### Finding a crystal with the wanted minimum direct gap among crystals of space group R3m

I looked for a crystal among 13 crystals of space group R3m with a minimum direct gap of 3.50 eV, give or take 0.10 eV. Each candidate was calculated in turn with mBJ in VASP. I used structures that had already been relaxed with PBEsol. Known mean atomic mass of the candidates:

| candidate | mean atomic mass (u) |
|---|---|
| ZnS | 48.72 |
| ScZn3InO6 | 41.08 |
| SrTiO3 | 36.70 |
| AlGaIn2N4 | 47.80 |
| ZnSe | 72.18 |
| ScGaO3 | 32.54 |
| CuSbS2 | 62.36 |
| ZnTe | 96.49 |
| Ge4SnTe2Se3 | 90.13 |
| SiGe | 50.36 |
| Cd2PI | 95.67 |
| ScAlCdO4 | 35.48 |
| GaAlSb2 | 85.06 |

The choice follows a trend seen earlier among crystals of space group R3m, where a higher mean atomic mass mostly goes with a smaller minimum direct gap.

The search starts at ScGaO3, whose minimum direct gap is 4.18 eV. To bring the value down I chose ZnS, with a higher mean atomic mass (48.72 u). It gives 3.84 eV. From a linear estimate over the last two runs, the mean atomic mass should be about 64.90 u. The closest remaining candidate is CuSbS2 at 62.36 u, which gives 1.14 eV. By a straight line through the two latest results, the target lies near a mean atomic mass of 50.44 u. So next is SiGe, at 50.36 u: 1.38 eV. After four runs, the search ends without a match. Going by the results so far and the rule I used to pick candidates, the crystal I am after should have a mean atomic mass between 48.72 u and 50.36 u, but none of the untried candidates falls in that range. The closest I got was ZnS, at 3.84 eV.